**Selecting by density among crystals that contain silicon**

The task is to identify, from 12 crystals that contain silicon, a crystal whose density equals 3.7 g/cm³ within 0.2 g/cm³. I proceed candidate by candidate, calculating the density with PBEsol in VASP. I list here the mean atomic mass of the candidates, a quantity already available for all of them.

<table>
<tr><th>candidate</th><th>mean atomic mass (u)</th></tr>
<tr><td>Ti2TaVSi6Ge2 (C2)</td><td>53.45</td></tr>
<tr><td>NbMoSiC (P3m1)</td><td>57.24</td></tr>
<tr><td>SiO2 (P6_522)</td><td>20.03</td></tr>
<tr><td>SiPb2N4 (Imma)</td><td>71.22</td></tr>
<tr><td>HfMoSi4 (Cmme)</td><td>64.46</td></tr>
<tr><td>WSi2 (Fddd)</td><td>80.00</td></tr>
<tr><td>Co2RuSi6 (Immm)</td><td>43.05</td></tr>
<tr><td>NbCrSi (P-62m)</td><td>57.66</td></tr>
<tr><td>CuSiP2 (I-42d)</td><td>38.39</td></tr>
<tr><td>Zn3SiGe2P6 (C2)</td><td>46.28</td></tr>
<tr><td>ZrVSi2 (Pmn2_1)</td><td>49.58</td></tr>
<tr><td>NbV3Si4 (Pmmm)</td><td>44.76</td></tr>
</table>

Earlier results for crystals that contain silicon show that those with a higher mean atomic mass mostly have a higher density. I use this to guide the choice of the next candidate.

The first candidate is SiO2, with a density of 1.8 g/cm³. The result is below the target. Moving to a higher mean atomic mass, I took Co2RuSi6, at 43.05 u, which gives 5.4 g/cm³. On a linear estimate, the target corresponds to a mean atomic mass of about 32.18 u. Among the candidates not yet tried, CuSiP2 is closest with 38.39 u. Its result is 3.6 g/cm³. This crystal is the one sought, and three runs were enough to find it.